### Finding the biaxial strain in the (001) plane that gives CoNi3B2 (Fmm2) a chosen maximum atomic spin moment

The task is to find the biaxial strain in the (001) plane at which CoNi3B2 (Fmm2) has a maximum atomic spin moment of 0.684 μB, within 0.006 μB. The calculations are carried out with PBE in GPAW. The set of available settings is limited to -0.75, 0, +0.75 and +1.5 %.

The first run, at +0.75 %, gives 0.773 μB.

That value is too high, but a single run does not show in which direction to move. A second run at 0 % gives 0.733 μB.

A straight line through the last two runs reaches the target at about −0.92 %. The nearest available setting is −0.75 %, which gives 0.688 μB.

This result is close enough to the target, so no further runs are needed.